Search over pressure for a given band gap of ZrGeO4 (Cmmm)

For ZrGeO4 (Cmmm), the pressure is varied until the band gap is within 0.006 eV of 3.259 eV. The runs use HSE06@PBE in GPAW 26.7.0. All structures had previously been relaxed with PBEsol. No runs can be made at settings other than 0, 1.5, 3, 4.5 and 6 GPa.

The first run, at 0 GPa, gives 3.230 eV. Starting from an extreme setting gave a value that is too low. That leaves settings on one side only, and the next run, with 3 GPa, gives 3.295 eV. The last two runs define a straight line that meets the target at about 1.3 GPa. Running at the nearest available setting, 1.5 GPa, gives 3.262 eV. This meets the target within the tolerance. The search ends after three runs.